Among 12 crystals that contain oxygen, we look for a band gap of 5.837 eV within 0.200 eV, running PBE0 calculations in the unnamed code for one candidate at a time. A relaxation with LDA provides the crystal structures for these calculations.

The table below lists the mean atomic mass of each candidate, which is already known.

| candidate | structure | mean atomic mass (u) |
|---|---|---|
| Na2Li2TaNb3O12 | R3 | 35.58 |
| SrCaTi4Pb2O12 | I4/mmm | 46.28 |
| CO2 | P4_12_12 | 14.67 |
| Ca2TaBiO6 | I4/m | 56.61 |
| Na2Li2Ta3NbO12 | R3 | 44.38 |
| TiO2 | Fd-3m | 26.62 |
| SnO2 | P4_2/mnm | 50.24 |
| BaCaHf2O6 | I4mm | 63.04 |
| SiO2 | P4_12_12 | 20.03 |
| GeO2 | P4_12_12 | 34.88 |
| YScAl2O6 | R3 | 28.38 |
| NaLiTa2O6 | R3 | 48.78 |

The choice follows a trend from earlier results for crystals that contain oxygen: where the mean atomic mass is higher, the band gap is mostly smaller.

For CO2, the first candidate, we get 9.801 eV. We are above the target and move to a higher mean atomic mass: NaLiTa2O6, at 48.78 u, yields 5.838 eV. The result identifies this crystal as the one sought, which completes the search.